The aim here is to find the biaxial strain in the (001) plane that gives Sr2ZrO4 (I4/mmm) a band gap of 3.729 eV, within 0.010 eV. I ran the calculations with r2SCAN in GPAW 26.7.0. The settings are limited to 0, +0.8, +1.6 and +2.4 %, so any run has to use one of them.

The first run, at +2.4 %, gave 3.584 eV. My first run used a setting at one end of the available range, and its value was already too low. That left only the settings on one side, so I ran +1.6 % next, which gave 3.658 eV. A straight line through the last two runs reaches the target at about +0.83 %. The nearest setting available is +0.8 %, and it gave 3.736 eV. Since this lies within the tolerance, no further runs were needed. The search took three runs in total.